**Picking out one of the arsenic-doped crystals by its change in volume per atom**

Among 16 arsenic-doped crystals, we look for one with a change in volume per atom of −0.474 %, within 0.060 %. We calculate candidates one by one with MACE-MPA-0+D3(BJ) in MACE.

The table lists the distance to the site's neighbours of every candidate, taken from earlier calculations.

```
candidate   crystal structure                      defect  mean distance to neighbours (Å)
Hf3Se2S4                P-3m1  As-doped, cell of 36 atoms                           2.6731
TiC               zinc blende  As-doped, cell of 32 atoms                           2.4028
Zr2HfSeS5                P3m1  As-doped, cell of 36 atoms                           2.7313
CdCu2GeSe4              I-42m  As-doped, cell of 32 atoms                           2.4128
Ca3GeO                  Pm-3m  As-doped, cell of 40 atoms                           3.3830
Sb2Se3                   Pnma  As-doped, cell of 40 atoms                           2.7172
Zr3Se4S2                P-3m1  As-doped, cell of 36 atoms                           2.6745
Zr2Hf3SeS9                 Cm  As-doped, cell of 30 atoms                           2.6608
PtSnS4                   C2/m  As-doped, cell of 36 atoms                           2.5665
Mg2GaCuSe4              I-42m  As-doped, cell of 40 atoms                           2.4388
Zn3P2                P4_2/nmc  As-doped, cell of 40 atoms                           2.4309
MgS                    P6_3mc  As-doped, cell of 48 atoms                           2.5263
ZrHfSeS3                 P3m1  As-doped, cell of 36 atoms                           2.6830
WMo3Se3S5                  Pm  As-doped, cell of 24 atoms                           2.5423
InS                       R3m  As-doped, cell of 28 atoms                           2.6000
SbSI                     Pnma  As-doped, cell of 24 atoms                           2.7200
```

Earlier results on arsenic-doped crystals point to a trend: where the distance to the site's neighbours is larger, the change in volume per atom is mostly smaller. This trend guides the choice.

We begin the search with As-doped MgS and obtain 1.096 %. Too high. A larger distance to the site's neighbours should help, so we try As-doped Zr2HfSeS5 (2.7313 Å) and get −0.156 %. That is too high, so we turn to a crystal with a larger distance to the site's neighbours: As-doped Ca3GeO, with 3.3830 Å. It gives −0.465 %. So this is the crystal we want. The search takes three runs in total.